We ask at which biaxial strain in the (010) plane the in-plane stress of ZrSnSe2S2 (Cm) reaches -0.98 GPa, within 0.20 GPa. PBEsol calculations in GPAW 26.7.0 answer this. Calculations are available only at -3, -1.5, +1.5 and +3 %.

We start at +1.5 %. This gives 1.07 GPa. The current result is too high. It is known that more stretching needs more tensile stress. The search therefore moves to -3 %, which gives -2.27 GPa. The last two runs suggest, by a straight line, about -1.3 %. The closest setting we can use is -1.5 %. It yields -1.08 GPa. The target is reached within the tolerance. In total, three runs were made.